Change in volume per atom of KCaNbWO6 (F-43m) as a function of pressure

The pressure giving KCaNbWO6 (F-43m) a change in volume per atom of -1.7 % (within 0.2 %) is sought. Each run uses PET-OMAD-S in UPET. Runs are available only at 2.5, 5, 7.5 and 10 GPa.

At 2.5 GPa: -1.2 %. Result of the first run is above the target. That run already sat at the limit of the range, so the search can only move one way. 7.5 GPa gives -3.5 %. The results at 2.5 GPa and 7.5 GPa enclose the target, so 5 GPa is next. Result: -2.4 %. Neither 2.5 GPa nor 5 GPa gives a value within tolerance, although the target of -1.7 % lies between the two results and no setting exists between them. 2.5 GPa is nearer, at -1.2 %. Interpolated setting for the target: about 3.5 GPa.

For reference, the runs in the order performed:

```
pressure (GPa)  change in volume (%)
2.5                             -1.2
7.5                             -3.5
5                               -2.4
```